**Setting the biaxial strain in the (001) plane to get the target density for V3B4 (Immm)**

To see where the density of V3B4 (Immm) comes to 5.30 g/cm³ within 0.01 g/cm³, I varied the biaxial strain in the (001) plane and calculated each case with optB88-vdW in VASP 6.6.1. Any run I do has to be at one of -1.6, -0.8, 0, +0.8 and +1.6 %, as no other settings are possible.

I started at +0.8 % and got 5.37 g/cm³. The value so far was too high. Since stretching a crystal usually lowers its density, I knew which side to go to, and the next run at +1.6 % gave 5.30 g/cm³. Close enough to the target, so I stopped here.